Our aim was to tune the biaxial strain in the (001) plane until the mean nearest-neighbour distance of HfTi2IrSi4 (Pm) came within 0.0040 Å of 2.4788 Å. All runs were done in MACE with MACE-MPA-0. The runs were limited to -1.2, 0, +1.2 and +2.4 %, so no other settings were available to us.

The first run, at 0 %, gives 2.4861 Å. Since stretching a crystal usually moves its atoms apart and our value was too high, it made sense to try -1.2 % next. That run gave 2.4655 Å. So the search ends without a match. The results for the neighbouring settings -1.2 % and 0 % bracket 2.4788 Å, but both are outside the tolerance. We report 0 %, which is closest with 2.4861 Å. A straight-line estimate between the two gives about -0.4 %.